LiScF4 (R-3m): setting the band gap by changing the shear strain between [0001] and [1-100]

This search looks for the shear strain between [0001] and [1-100] at which the band gap of LiScF4 (R-3m) comes to 10.24 eV, within 0.01 eV. Each run uses G0W0@PBE in VASP 6.6.1. All structures come from an earlier relaxation with PBE. Only the values 0, +1.5, +3 and +4.5 % can be sampled in the calculations.

The starting point is 0 %. It gives 10.37 eV. Run one used the outermost setting, and the value came out too high. The remaining settings are all on one side. The search moved to +1.5 %. This run gave 10.33 eV. From a straight line through the last two points, the target lies at about +4.9 %. The run at +4.5 % gives 10.24 eV. The value is within the tolerance. No further runs are needed. The search took three runs.